### Searching tellurium-doped crystals that contain antimony for a wanted substitution energy

Among 15 tellurium-doped crystals that contain antimony, we look for a substitution energy of -0.31 eV. Anything within 0.04 eV will do. The substitution energy comes from PET-OMat-S calculations in UPET, done for one candidate after another. The table below lists the distance to the site's neighbours for each candidate. These values come from earlier calculations.

| candidate | crystal structure | defect | mean distance to neighbours (Å) |
|---|---|---|---|
| NaSnSb | P6_3mc | Te-doped, cell of 24 atoms | 3.289 |
| Al2SbAs | P-4m2 | Te-doped, cell of 32 atoms | 2.775 |
| Ga3In3Sb2As4 | P3m1 | Te-doped, cell of 36 atoms | 2.788 |
| AlGa2SbAs2 | P3m1 | Te-doped, cell of 24 atoms | 2.760 |
| Ga2BiSb | I-42d | Te-doped, cell of 32 atoms | 2.830 |
| Ir2SbAsS2 | P2_1 | Te-doped, cell of 24 atoms | 2.557 |
| In3SbP2 | P3m1 | Te-doped, cell of 24 atoms | 2.905 |
| ZnSb | Pbca | Te-doped, cell of 32 atoms | 2.886 |
| In2SbP | P3m1 | Te-doped, cell of 36 atoms | 2.924 |
| Na2Mg2SbAs | Pmma | Te-doped, cell of 24 atoms | 3.231 |
| Ga3SbAsP | P3m1 | Te-doped, cell of 24 atoms | 2.722 |
| Al3GaSb2AsP | Pm | Te-doped, cell of 32 atoms | 2.758 |
| Al5BiSb4 | I-4m2 | Te-doped, cell of 50 atoms | 2.786 |
| SrLiSb | Pnma | Te-doped, cell of 24 atoms | 3.345 |
| Ga2SbAs | R3m | Te-doped, cell of 32 atoms | 2.754 |

Here a rule from tellurium-doped crystals that contain antimony helps. As the distance to the site's neighbours goes up, the substitution energy mostly goes down in these crystals. We choose accordingly.

Our first calculation is for Te-doped SrLiSb. It gives -0.48 eV.

With the result below the target, the search moved to Te-doped Na2Mg2SbAs, whose distance to the site's neighbours is smaller at 3.231 Å, and obtained -0.36 eV.

Since the value is too low, a crystal with a smaller distance to the site's neighbours is chosen next. This is Te-doped In2SbP, with 2.924 Å, and it gives -0.56 eV.

With Te-doped In2SbP, we got further from the target, not closer. The rule of thumb failed here. Other factors matter besides the distance to the site's neighbours. The search continues. To bring the value up, the next candidate has a smaller distance to the site's neighbours: Te-doped AlGa2SbAs2 (2.760 Å). The result is 0.42 eV.

A linear estimate gives a distance to the site's neighbours of about 2.882 Å. We choose Te-doped ZnSb, whose distance to the site's neighbours of 2.886 Å is the closest remaining. The calculation gives -0.32 eV.

That is our crystal. In total we made five runs.